At which strain along [110] under uniaxial stress does the volume per atom of B2AsN (P-4m2) reach 9.628 Å³? A deviation of 0.020 Å³ is allowed. The runs use revPBE in Quantum ESPRESSO 7.5. The settings at which a calculation may be performed are restricted to -3, -1.5, 0, +1.5 and +3 %.

The first run is at 0 %. It gives 9.732 Å³. So far the result was too high. It is known that stretching a crystal usually gives it more volume. That pointed to -3 % as the next setting. The run gave 9.555 Å³. Draw a straight line through the last two results. It meets the target near -1.8 %. The closest setting is -1.5 %, which gives 9.642 Å³. This result is within the tolerance. In total the search used three runs.